## Search over strain along [100] under uniaxial stress for a chosen maximum zone-centre phonon frequency without LO shift of SbO2 (C2/c)

Target: a maximum zone-centre phonon frequency without LO shift of 752.8 cm⁻¹ for SbO2 (C2/c), within 0.5 cm⁻¹. Calculations with PET-OMAD-S+D3(BJ) in UPET 0.3.1 search over strain along [100] under uniaxial stress. The search is limited to runs at -3, -1.5, 0, +1.5 and +3 %.

Starting at -3 % gives 763.9 cm⁻¹. The first run used the extreme setting and gave a value that is too high, so only settings on one side remain. The next is -1.5 %, which gives 757.7 cm⁻¹. A linear estimate from the last two runs puts the target near -0.3 %. The closest setting, 0 %, yields 754.2 cm⁻¹. Going further in the same direction, to +1.5 %, gives 751.9 cm⁻¹. No setting meets the target of 752.8 cm⁻¹. It lies between the results of the neighbouring settings 0 % and +1.5 %, but neither is within tolerance. The closest is +1.5 %, at 751.9 cm⁻¹. A straight line between the two results reaches the target at about +0.9 %.